I sought the uniaxial strain along y at which the shortest interatomic distance of Sn (I4_1/amd) reaches 3.080 Å within 0.002 Å, using PBE calculations in the unnamed plane-wave code. Calculations can be carried out only at the following settings: -2.88, -0.83, -0.5 and 0 %.

My first run used -0.5 % and gave a value of 3.073 Å. Given that stretching a crystal usually moves its atoms apart, and that the value so far was too low, the appropriate next setting was 0 %. At this setting I found 3.080 Å. This lies within the tolerance around the target of 3.080 Å, so I ended the search after two runs.